I was looking for one among 13 crystals that contain calcium with a volume per atom of 28.8 Å³, to within 0.7 Å³. Each candidate was calculated in turn in VASP 6.6.1 using r2SCAN.

For every candidate the mean atomic mass was already available, as listed below.

```
candidate	structure	mean atomic mass (u)
Ca3GeN	Pm-3m	41.4
Ca6GeO8	Fm-3m	29.4
CaMgAsBr	Pmm2	54.8
Ca2FeClO3	P4/nmm	31.3
Ca3Hf3Sn2C2	P-4m2	91.7
CaMgNi4O8	I-4	30.5
Ca4Bi2O	I4/mmm	84.9
Ca3Ag3AsP2	P3	64.5
CaSb2	Cmcm	94.5
CaPt	P2_13	117.6
Ca2TiVO6	P4/mmm	27.5
BaCaHf2O6	Amm2	63.0
CaSnN2	R-3m	46.7
```

Among crystals that contain calcium, earlier results showed mean atomic mass and volume per atom mostly rising together: a higher mean atomic mass usually meant a larger volume per atom. This guided the choice. The search began with Ca2FeClO3, for which I got 14.4 Å³. The result was below the target, so the next candidate needed a higher mean atomic mass. I chose CaSb2 (94.5 u), which gave 28.8 Å³. CaSb2 met the target with 28.8 Å³, after two runs.